### Biaxial strain in the (0001) plane and the volume per atom of Bi2Se3 (R-3m)

For Bi2Se3 (R-3m), the question is which biaxial strain in the (0001) plane gives a volume per atom of 28.42 Å³ within 0.03 Å³. Each run is a PBE+D3(BJ) calculation in VASP. The entries for this crystal cover 0, +1, +2 and +3 % and no other settings.

A first calculation at 0 % yields 28.20 Å³. The value so far is too low. Since stretching a crystal usually gives it more volume, the next run uses +1 %, which gives 28.44 Å³. This value is close enough to 28.42 Å³, so no further runs are needed. Total: two runs. Exactly 28.42 Å³ would lie at about +0.92 %, interpolated between the runs.